Which of 9 crystals of space group R-3m that contain selenium has a minimum direct gap of 0.795 eV, within 0.090 eV? To find out, the minimum direct gap is calculated with PBE in Elk, one candidate at a time. The geometry of each crystal came from an earlier relaxation with PBEsol, a method other than the one used for the values here.

For every candidate, the mean atomic mass is known in advance and given in the following table.

| candidate | mean atomic mass (u) |
|---|---|
| Pb2SeS | 131.36 |
| NaInSe2 | 73.94 |
| CdPbSe2 | 119.39 |
| Pb2TeSe | 155.24 |
| NaSbSe2 | 75.67 |
| NaYSe2 | 67.46 |
| MgCdSe2 | 73.66 |
| Mg2SeS | 39.91 |
| MgZnSe2 | 61.91 |

The choice is guided by a trend seen in earlier results for crystals of space group R-3m that contain selenium: those with a higher mean atomic mass mostly have a smaller minimum direct gap. The first candidate is NaYSe2, and its minimum direct gap comes out at 2.747 eV. Being too high, the result points towards a higher mean atomic mass, so Pb2TeSe is tried next. Its mean atomic mass is 155.24 u, and it yields 0.493 eV. A straight line through the last two results puts the target at a mean atomic mass of about 143.48 u. Of the crystals left, Pb2SeS comes closest with 131.36 u, and it gives 0.278 eV. The result for Pb2SeS does not follow the rule of thumb and ends up further from the target. Clearly the mean atomic mass is not everything, and the search proceeds. Since the value is below the target, the search moves to a crystal with a lower mean atomic mass, namely CdPbSe2 (119.39 u), which gives 0.754 eV. This result is close enough to the target of 0.795 eV, which makes this crystal the one sought.